## Selecting among crystals of space group Cm by density

The aim is to find which of 12 crystals of space group Cm has a density of 5.408 g/cm³, to within 0.100 g/cm³. The density is calculated with MACE-MPA-0 in MACE, one candidate at a time.

The search is guided by the mean atomic mass, known for all candidates and given below.

\begin{tabular}{lr}
\hline
candidate & mean atomic mass (u) \\
\hline
Al5InN6 & 27.81 \\
Si2Ge2SnPb & 87.89 \\
AlGa2P3 & 43.23 \\
ReWP4 & 82.32 \\
AlGaIn3As3N2 & 69.39 \\
Ga6AsP5 & 54.01 \\
KZrTiSnO6 & 39.29 \\
ZrHf2SiO8 & 50.36 \\
AlGa5As2P4 & 54.11 \\
AlGa4Sb2As3 & 77.42 \\
ZnHg3Se4 & 122.88 \\
MgZnGe2O4 & 37.37 \\
\hline
\end{tabular}

In earlier results for crystals of space group Cm, a higher density was mostly found where the mean atomic mass was higher. This relation, limited to crystals of space group Cm, is used to select candidates.

1. Beginning with ZnHg3Se4, the result is 7.031 g/cm³.
2. The value is too high. A crystal with a lower mean atomic mass is taken next, Si2Ge2SnPb (87.89 u), and gives 5.478 g/cm³.

This crystal matches the target within the tolerance and is the one sought.